### InP (zinc blende): setting the lattice parameter a by changing the pressure

The target is a lattice parameter a of 5.809 Å for InP (zinc blende), with a tolerance of 0.007 Å. The pressure is varied, and each setting is calculated with PBEsol+D3(BJ) in SIESTA 5.4.2. Only the values 0, 2, 4 and 6 GPa can be sampled in the calculations.

At 0 GPa, the first run gives 5.862 Å. The value so far is too high. We know that pressure usually shortens the lattice parameters. The next run therefore used 2 GPa. It gave 5.809 Å. This is within the tolerance of the target. The search ends here.